Which of 12 crystals of space group Fm-3m that contain molybdenum has a longitudinal speed of sound of 4.6 km/s within 0.1 km/s? Candidates calculated in turn with PET-OMat-S using UPET. Earlier calculations give the following mean nearest-neighbour distance for the candidates.

| candidate | mean nearest-neighbour distance (Å) |
|---|---|
| NbMo3 | 2.768 |
| Mo3Te | 2.799 |
| Zn6Mo | 2.729 |
| Ba2TiMoO6 | 2.182 |
| WMoO6 | 1.911 |
| NiMoPb2O6 | 2.124 |
| TiMo3 | 2.732 |
| Ti3Mo | 2.773 |
| VMo3 | 2.700 |
| AlMo3 | 2.721 |
| Ba2MnMoO6 | 2.166 |
| Cd6Mo | 3.014 |

Among crystals of space group Fm-3m that contain molybdenum, those with a larger mean nearest-neighbour distance have mostly had a lower longitudinal speed of sound in earlier results, so the search uses mean nearest-neighbour distance as a guide.

Run 1, Ba2MnMoO6: longitudinal speed of sound 5.7 km/s.

Too high, so the search moves to a larger mean nearest-neighbour distance. VMo3, with 2.700 Å, gives 6.2 km/s.

Against the heuristic: VMo3 is further from the target. Mean nearest-neighbour distance is not all that counts. Continuing. A result that high called for a larger mean nearest-neighbour distance. The next candidate, Cd6Mo, with a mean nearest-neighbour distance of 3.014 Å, gave 3.9 km/s.

A line through the last two points gives mean nearest-neighbour distance near 2.918 Å. Mo3Te, at 2.799 Å, is nearest. Result 4.5 km/s.

That meets the target of 4.6 km/s, so this crystal is the one looked for. Stopped after four runs.